Finding the biaxial strain in its plane that gives BiSbTe3 (single layer) a chosen mean nearest-neighbour distance

For BiSbTe3 (single layer), we want to find the biaxial strain in its plane at which the mean nearest-neighbour distance comes to 3.033 Å, within 0.001 Å. We answer this with calculations using PET-OMAD-S in UPET. Only the following settings are open to us for calculations: 0, +0.8, +1.6 and +3.2 %. Any answer must come from one of these.

The first run, at +1.6 %, gives 3.038 Å. At this point the result is too high. Here a basic fact helps us: stretching a crystal usually moves its atoms apart. Following it, we choose 0 % for the next run and obtain 3.028 Å.

If we draw a straight line through the last two results, it meets the target at roughly +0.80 %. We take the closest available setting, +0.8 %, and get 3.033 Å. We have reached 3.033 Å within the tolerance, and the search ends here.